We look for the biaxial strain in the (010) plane at which Y3BiSe2O4 (Amm2) has an in-plane stress of 1.4 GPa, within 0.2 GPa, and run r2SCAN calculations in VASP to find it. The workflow accepts only -1, -0.5, +0.5 and +1 % as settings, so the answer has to come from this list.

The first run, at +1 %, gives 1.7 GPa. The current value is too high. Physics tells us that more stretching needs more tensile stress. On that basis we pick -0.5 % next and get -0.9 GPa. The target lies between the results at -0.5 % and +1 %, so we try +0.5 %, which lies between them. It gives 0.9 GPa. Between +0.5 % and +1 % there is no further setting to try, and neither result falls within the tolerance of the target. The best we have is +1 %, which gives 1.7 GPa. Interpolating linearly, 1.4 GPa would lie at about +0.81 %.